Going through crystals of space group P4mm to match a minimum direct gap

Here we have 12 crystals of space group P4mm, and we want the one whose minimum direct gap is 0.7 eV, give or take 0.1 eV. The minimum direct gap of each candidate gets calculated with PBE in SIESTA, one after the other. One thing to keep in mind is that the structures were relaxed beforehand with a different method, PBEsol. For every candidate, we already know the mean atomic mass, listed here:

```
candidate   mean atomic mass (u)
HfTiPb2O6                  73.68
BaZrCl2O2                  55.24
Sr2TaGaN4                  60.24
PbTiO3                     60.61
BaSrTi2O6                  41.67
ZrSnPb2O6                  72.03
BaHfCl2O2                  69.79
ZrTi2Pb3O9                 63.50
ScAl2GaN4                  28.08
TaNb2SbO10                 46.32
Mg2ZnCdO4                  36.30
Sr2NbGaN4                  49.24
```

We can lean on earlier results here. For crystals of space group P4mm, a higher mean atomic mass mostly comes with a larger minimum direct gap.

1. The first candidate is ZrSnPb2O6, and it gives 2.6 eV.
2. The value is too high. A crystal with a lower mean atomic mass is taken next, BaSrTi2O6 (41.67 u), and gives 2.3 eV.
3. That is too high, so a crystal with a lower mean atomic mass comes next: ScAl2GaN4, with a mean atomic mass of 28.08 u. It gives 0.7 eV.

Here we have it: this crystal is the one we wanted.